Searching crystals that contain magnesium for a chosen volume per atom

The task is to find which of 9 crystals that contain magnesium has a volume per atom of 19.02 Å³, within 0.50 Å³. The volume per atom is calculated for one candidate at a time with PBEsol in VASP 6.6.1.

The table below lists the mean atomic mass of each candidate, which is already known.

\begin{tabular}{lrr}
\hline
candidate & structure & mean atomic mass (u) \\
\hline
Mg2Ni & antifluorite & 36 \\
MgCd2S3 & Immm & 58 \\
Mg4HfTiO8 & C2/m & 32 \\
Mg3Cd5O8 & P3m1 & 48 \\
MgCd4S5 & I-4m2 & 63 \\
MgIn2Se4 & I-42m & 81 \\
MgBe2PN & C2/m & 17 \\
Mg4Au3Rh & Im-3m & 99 \\
MgTa2O6 & Amm2 & 54 \\
\hline
\end{tabular}

The search is guided by a trend seen in earlier results for crystals that contain magnesium. Those with a higher mean atomic mass mostly also have a larger volume per atom. For the first candidate, MgBe2PN, the calculation gives 10.71 Å³. The result is below the target. We move to a crystal with a higher mean atomic mass, MgTa2O6 at 54 u, and obtain 17.11 Å³. Drawing a straight line through the last two results, we expect the target near a mean atomic mass of 65 u. The closest remaining candidate is MgCd4S5 at 63 u, which gives 24.33 Å³. The linear estimate from the last two results is a mean atomic mass of about 56 u. We take MgCd2S3, the nearest candidate left with 58 u, and obtain 19.05 Å³. This crystal therefore meets the target of 19.02 Å³, and the search is complete after four runs.